The search covers 11 crystals of space group P2/m. The target is an effective hole mass of 0.39 mₑ with a tolerance of 0.03 mₑ, and each candidate is calculated singly with r2SCAN+D3(BJ) in the unnamed code.

The table below lists the band gap for each candidate. These values come from earlier calculations.

\begin{tabular}{lr}
\hline
candidate & band gap (eV) \\
\hline
BiSbSe2S & 0.33 \\
HfPtS4 & 0.99 \\
Bi4Te4SeS & 0.58 \\
NaScZn4N4 & 1.30 \\
PtSnS4 & 1.22 \\
SiGeSn2O8 & 2.43 \\
Bi4Te3S3 & 0.44 \\
HfPtSe4 & 0.38 \\
BiSbTe3 & 0.49 \\
YSc2InN4 & 1.19 \\
Sb4Se3S3 & 0.32 \\
\hline
\end{tabular}

Earlier work on crystals of space group P2/m links the band gap to the effective hole mass. Where the band gap is larger, the effective hole mass is mostly larger as well. This guides the selection.

First, PtSnS4 is examined. Its effective hole mass is 0.86 mₑ. The result is above the target. Moving to a smaller band gap leads to HfPtSe4, whose band gap is 0.38 eV. The calculation gives 0.38 mₑ. This crystal is therefore the one sought, and the search ends.